**Matching a wanted ionisation energy among films that contain lithium**

I had 9 films that contain lithium and wanted one with an ionisation energy of 6.895 eV, give or take 0.200 eV. Using PBE in SIESTA 5.4.2, I calculated the ionisation energy for one candidate after another. For each candidate, the band gap is known from earlier calculations. Here are the values.

```
candidate          crystal structure                     film  band gap (eV)
LiAg3Br4(010)                   C2/m                    8.2 Å          2.208
Li2TaNbO6(11-20)                 R-3                    5.2 Å          3.546
Li3Al3Br2F10(110)                  –   9 Å, Br at the surface          4.546
Na3Li3Bi2(11-20)               P-6m2                   13.0 Å          0.175
LiAlF4(110)                        –    9 Å, F at the surface          6.502
LiAg3Cl4(100)                   C2/m                   12.8 Å          1.936
Li2CdSiGe2(11-20)                R3m                    4.3 Å          0.484
LiTaO3(11-20)                    R3c                    7.7 Å          3.031
Na2Li8O5(111)                      –  13 Å, Na at the surface          0.605
```

Earlier results for films that contain lithium show that those with a larger band gap mostly have a higher ionisation energy, and I used this to guide my choice. The search opens with LiAlF4(110), whose ionisation energy turns out to be 9.538 eV. Since the value is too high, I chose Li3Al3Br2F10(110), with a band gap of 4.546 eV, which is smaller. The result is 7.130 eV. That is too high, so next comes a crystal with a smaller band gap: LiTaO3(11-20), with 3.031 eV. It gives 6.882 eV. This crystal fits the target of 6.895 eV, and I stopped there after three runs.